Strain along [001] under uniaxial stress as a control on the minimum optical phonon frequency of TiBrN (Pmmn)

This exercise finds the strain along [001] under uniaxial stress giving TiBrN (Pmmn) a minimum optical phonon frequency of 82.4 cm⁻¹, within 0.6 cm⁻¹. All runs are MACE-MPA-0+D3(BJ) calculations in MACE 0.3.16. Only the settings -4.5, -3, -1.5 and 0 % are available for runs.

Starting at 0 % gives 70.8 cm⁻¹. The first result, taken at an end of the range, was too low. This leaves only one direction open. Running with -3 % gives 78.3 cm⁻¹. A straight line through the last two runs reaches the target at about -4.6 %. The nearest available setting is -4.5 %, which gives 82.7 cm⁻¹. The value is close enough to the target, so the search ends after three runs.